### Selecting from crystals of 5 elements by band gap

One at a time, 13 crystals of 5 elements are calculated with MS2 in GPAW until one has a band gap of 3.80 eV, within 0.10 eV. Relaxation of the structures was done separately, with PBEsol. The candidates and their known mean atomic mass are as follows:

```
candidate      structure  mean atomic mass (u)
TaNbAl2Pb4O12     I4/mmm                    67
ZnCdWMoO8             P2                    49
Ti2CoCu2Pt2Ru       Pmmm                    97
MgZn2CdSe2S2        P3m1                    61
HfSiGeSnO8         I-4m2                    44
Al3GaInAs2P3          Pm                    51
KLiTaNbO6          F-43m                    42
AlGaIn3As2P3          Pm                    68
ScInSiGeO7            P1                    34
ScInSiSnO7            P1                    38
Al2GaIn2As2P3         Pm                    60
KLaTiRuO6           P4mm                    42
Al2In3BSb3P3        P31m                    72
```

Earlier results for crystals of 5 elements show that those with a higher mean atomic mass mostly have lower values of band gap. This guides the choice.

The first result, for Al3GaInAs2P3, is 1.38 eV.

The value is too low, so ScInSiGeO7 is tried next for its lower mean atomic mass of 34 u. It gives 3.74 eV.

This is the crystal that was looked for, and the search ends.